The biaxial strain in its plane is sought at which Sb4Te3Se3 (single layer) has a film height of 7.003 Å (tolerance 0.020 Å). Runs are done with PBE+D3(BJ) in CP2K. The search is confined to 0, +1.5, +3 and +4.5 %, since runs are possible at these settings only.

A first run at 0 % gives a value of 7.329 Å. With +3 %, the next run gives 7.106 Å. This follows from the first run, which used the outermost setting and returned a value that was too high, so only one side of the range was left to search.

By a linear estimate the target lies at about +4.4 %. The nearest setting, +4.5 %, is run next and gives 6.996 Å. +4.5 % gives 6.996 Å, which is within tolerance. The search is complete after three runs.

The table below lists all runs described above, in the order in which they were made.

| strain (%) | height (Å) |
|---|---|
| 0 | 7.329 |
| 3 | 7.106 |
| 4.5 | 6.996 |